The task is to find a crystal with a surface energy of 0.96 J/m², within 0.05 J/m², among 11 films that contain tin. Each candidate is calculated separately with PBE in the unnamed code.

The table below lists the mean nearest-neighbour distance of each candidate, as known from earlier calculations.

```
candidate,crystal structure,film,mean nearest-neighbour distance (Å)
Mg2SnO4(100),Pbam,10.4 Å,2.016
TaSi2SnC2(11-20),P3m1,6.2 Å,2.008
Ge2SnPb3C2(11-20),P3m1,10.3 Å,2.442
Cs2SnI6(111),Fm-3m,13.9 Å,3.177
Si3Ge2SnC2(11-20),P3m1,7.3 Å,2.024
Sn3N4(0001),P6_3/m,8.7 Å,2.030
Na2CoSnO4(010),C2/m,4.7 Å,2.055
CuAuSn8(010),C222,12.2 Å,2.786
Sn4PbTe4Se(100),I4mm,9.0 Å,2.965
Sn2SeS(11-20),R-3m,8.4 Å,2.697
CoAgSn2(010),Pmn2_1,20.7 Å,2.657
```

Among films that contain tin, a larger mean nearest-neighbour distance has in earlier results mostly gone together with a lower surface energy. The search draws on this tendency. Starting with CuAuSn8(010), we obtain 0.32 J/m². Too low a result points to a crystal with a smaller mean nearest-neighbour distance. The choice is Ge2SnPb3C2(11-20), with 2.442 Å. It yields 0.44 J/m². This is too low, so a crystal with a smaller mean nearest-neighbour distance comes next. It is Sn3N4(0001), with a mean nearest-neighbour distance of 2.030 Å, and it gives 1.52 J/m². Since the value is too high, the next candidate should have a larger mean nearest-neighbour distance. For Na2CoSnO4(010) (2.055 Å), the result is 0.93 J/m². The tolerance is satisfied. The search ends with this crystal.